**Screening sheets that contain gallium for a given band gap**

Which of 12 sheets that contain gallium has a band gap of 2.429 eV, within 0.040 eV? The band gap is calculated with r2SCAN+D3(BJ) in VASP 6.6.1, one candidate at a time.

From earlier calculations, the mean nearest-neighbour distance of every candidate is already known.

```
candidate                           form  mean nearest-neighbour distance (Å)
GaSe                parallel, Se over Se                                 2.44
GaIn3Te4                    single layer                                 2.73
GaIn3Se4                    single layer                                 2.57
GaS         turned 180°, S over a hollow                                 2.33
Ga2SeS                          4 layers                                 2.39
Ga4Se3S                         2 layers                                 2.41
Ga2In2SeS3                      2 layers                                 2.39
Ga2TeSe             parallel, Te over Ga                                 2.50
GaInS2                      single layer                                 2.43
Ga2TeS                      single layer                                 2.46
GaInS3                      single layer                                 2.33
GaIn5Se6                        2 layers                                 2.59
```

Earlier results for sheets that contain gallium show that those with a larger mean nearest-neighbour distance mostly have a smaller band gap, and this guides the choice. Ga2TeS comes first. Its band gap is 1.364 eV. The result is too low. Next is GaS, whose mean nearest-neighbour distance is smaller at 2.33 Å, and it gives 2.445 eV. This crystal is the one that was looked for, so the search ends here.